**Selecting one of the point defects in crystals that contain palladium by substitution energy**

The aim is to find which of 8 point defects in crystals that contain palladium has a substitution energy of −0.9 eV, to within 0.1 eV. The substitution energy is calculated for one candidate at a time with rVV10 in the unnamed code. The candidates and their distance to the site's neighbours, as obtained in earlier calculations, are tabulated below.

| candidate | crystal structure | defect | mean distance to neighbours (Å) |
|---|---|---|---|
| PdSe2 | Pa-3 | Bi-doped, cell of 24 atoms | 2.76 |
| PdS2 | Pbca | Br-doped, cell of 24 atoms | 2.66 |
| PdPt5Se12 | C2/m | As-doped, cell of 36 atoms | 2.53 |
| PdGeS3 | C2/m | Si-doped, cell of 30 atoms | 2.17 |
| PdSeS | P2_1/c | Sb-doped, cell of 24 atoms | 2.59 |
| PdN2O6 | P2_1/c | Si-doped, cell of 36 atoms | 1.58 |
| TaNbPdSe6 | Cm | As-doped, cell of 45 atoms | 2.68 |
| Nb2PdSe2S4 | C2/m | Ga-doped, cell of 45 atoms | 2.47 |

Earlier results for point defects in crystals that contain palladium show that those with a larger distance to the site's neighbours mostly have a higher substitution energy, and this guides the choice of candidates.

A first calculation, for Br-doped PdS2, returns 0.8 eV.

With the value above the target, a candidate with a smaller distance to the site's neighbours is needed, and Ga-doped Nb2PdSe2S4 (2.47 Å) gives 0.5 eV.

Drawing a straight line through the two latest results gives a distance to the site's neighbours of about 1.58 Å. Si-doped PdN2O6, with 1.58 Å, is the nearest of those remaining and gives −4.5 eV.

A straight line through the two most recent results gives an estimated distance to the site's neighbours of 2.22 Å for the target. Si-doped PdGeS3, whose distance to the site's neighbours of 2.17 Å is the nearest available, gives −0.9 eV.

This crystal is therefore the one being looked for.